We want to find the thickness of a film with (100) faces at which Mg4ZnO5 (C2/m) has a mean nearest-neighbour distance of 1.88 Å, to within 0.01 Å, using MACE-MPA-0 calculations in MACE. Calculations are available only at the following settings: 4.3, 8.6, 12.9 and 17.2 Å.

At 8.6 Å, the first run gives 1.99 Å. The value is above the target, but a single run does not show the direction, so we try 12.9 Å next and obtain 2.03 Å. Going in the opposite direction, to 4.3 Å, gives 1.88 Å, since the last step had led away from the target. That is close enough to the target of 1.88 Å, and the search stops.